Target: band gap of HfO2 (P4_2/nmc) equal to 4.39 eV ± 0.03 eV, varying the biaxial strain in the (001) plane. Method: PBEsol, run in VASP. Runs can be performed at 0, +1, +2 and +3 %, and at no other setting.

Starting at 0 %, the result is 4.59 eV. An extreme setting was used first and gave a value above the target. The search is thus confined to the settings on the opposite side, of which +2 % is taken next. It yields 4.19 eV. The linear estimate based on the last two runs is +1.0 %. At +1 %, the nearest setting available, the result is 4.41 eV. The value at +1 %, 4.41 eV, satisfies the target of 4.39 eV.

A complete record of the runs, in the order carried out, is given below.

| strain (%) | band gap (eV) |
|---|---|
| 0 | 4.59 |
| 2 | 4.19 |
| 1 | 4.41 |